Pressure as a route to a target minimum direct gap in Sc3GaO6 (R3)

For Sc3GaO6 (R3), the aim is a minimum direct gap of 4.230 eV, within 0.005 eV, and the pressure needed for it is sought through calculations with LDA in VASP 6.6.1. All structures had first been relaxed with PBEsol. Runs could be performed at 0, 5, 10 and 20 GPa and at no other settings.

The first run, at 0 GPa, gives 4.154 eV. With the first run placed at the extreme end of the range and its result too low, the search could only move in one direction. 5 GPa was therefore tried next, giving 4.203 eV. A straight line through the last two runs reaches the target at about 7.8 GPa. The nearest available setting is 10 GPa, which gives 4.233 eV. That result is within the tolerance, and no further runs were needed.

All of the runs just described appear in the table below, arranged in the order they were performed.

| pressure (GPa) | minimum direct gap (eV) |
|---|---|
| 0 | 4.154 |
| 5 | 4.203 |
| 10 | 4.233 |